**GaIn2Sb3 (P3m1): adjusting strain along [0001] under uniaxial stress to reach a given volume per atom**

The task in this entry is to find the strain along [0001] under uniaxial stress at which the volume per atom of GaIn2Sb3 (P3m1) comes to 33.979 Å³, with a tolerance of 0.020 Å³. I use SevenNet-l3i5 in SevenNet. I can only run calculations at the following settings: -3, -2, -1 and 0 %.

Beginning with -2 %, I get 34.149 Å³.

The value so far is too high. Since stretching a crystal usually gives it more volume, I move to -3 %, which gives 33.990 Å³.

With this value inside the tolerance, the search is complete after two runs.